**Finding the share of Si replaced by Ge that gives Si (diamond) a chosen shear modulus**

I want to find the share of Si replaced by Ge at which Si (diamond) has a shear modulus of 39 GPa, within 1 GPa. For this I use PET-MAD-S 1.6 in UPET. Runs are possible at 0, 25, 62.5, 87.5 and 100 %, and at no other settings.

To start, I take 0 % and get 56 GPa.
My first run used a setting at one end of the range, and the value came out too high. That leaves settings on one side only, so I try 62.5 % next, which gives 45 GPa.
From a straight line through the two latest points I estimate about 97 %. So I run at 100 %, the nearest setting available, and find 36 GPa.
A linear estimate based on the last two runs points to about 88 %. At 87.5 %, the nearest available setting, the result is 40 GPa.
That is within the tolerance, so I stop here.